Hunting for a particular ionisation energy among films with (100) faces

Which of 15 films with (100) faces has an ionisation energy of 5.027 eV, to within 0.100 eV? To find out, the ionisation energy is calculated for one candidate at a time with PBE in Quantum ESPRESSO.

Here are the candidates alongside their band gap, as found in earlier calculations.

| candidate | crystal structure | film | band gap (eV) |
|---|---|---|---|
| Ga2In3P5(100) | I-4m2 | 4.1 Å | 1.382 |
| GaInSbAs(100) | Pmm2 | 15.3 Å | 0.288 |
| LaTaSi2O8(100) | I-4m2 | 3.5 Å | 1.758 |
| AlGa2As2N(100) | I-4m2 | 3.8 Å | 0.427 |
| ZrO2(100) | P4_2/nmc | 9.0 Å | 2.883 |
| K4I2O(100) | I4/mmm | 8.0 Å | 0.939 |
| NaTaO3(100) | Cmcm | 10.8 Å | 3.517 |
| La4Se3N2(100) | Pnnm | 10.8 Å | 0.841 |
| Al2O3(100) | C2/m | 11.6 Å | 4.319 |
| Zr3Sn2O10(100) | – | 9 Å, Sn at the surface | 0.576 |
| Ba4In2Te2S5(100) | P4/mbm | 12.7 Å | 2.062 |
| In5AsP4(100) | Imm2 | 8.5 Å | 1.112 |
| GaIn2As2P(100) | Imm2 | 6.3 Å | 0.535 |
| Al2GaAs2P(100) | I-4m2 | 4.0 Å | 1.823 |
| SiO2(100) | P4_2/mnm | 4.2 Å | 4.631 |

Looking at earlier results for films with (100) faces, a larger band gap generally comes with a higher ionisation energy. This trend, limited to films with (100) faces, shapes the search.

The search opens with LaTaSi2O8(100), and the result is 6.635 eV. Too high, so we turn to a smaller band gap, choosing GaInSbAs(100) (0.288 eV), which gives 4.536 eV. From the last two results, the linear estimate is a band gap of about 0.632 eV. Zr3Sn2O10(100) comes nearest among those not yet tried, with 0.576 eV, and gives 5.783 eV. A linear estimate from the two latest results places the target at about 0.401 eV in band gap. AlGa2As2N(100), at 0.427 eV, is the closest remaining candidate, giving 4.856 eV. The last result is too low. Going to a larger band gap means GaIn2As2P(100), with 0.535 eV, and its result is 4.989 eV. With that result, the search has found its crystal, after five runs.